Setting the lattice parameter c of SrIBr (P4/nmm) by pressure

At what pressure does the lattice parameter c of SrIBr (P4/nmm) reach 7.574 Å, within 0.006 Å? We answer this with PBE+D3(BJ) calculations in Quantum ESPRESSO. Calculations can only be run at the following settings: 0, 0.5, 1 and 1.5 GPa.

We started at 1 GPa, which gives 7.534 Å.

Pressure usually shortens the lattice parameters, as is well established. With the value too low, the search moves to 0 GPa and obtains 7.622 Å.

Linearly, the target should lie near 0.55 GPa. The closest setting available is 0.5 GPa, and it gives 7.576 Å.

This is close enough to 7.574 Å, and the search ends after three runs.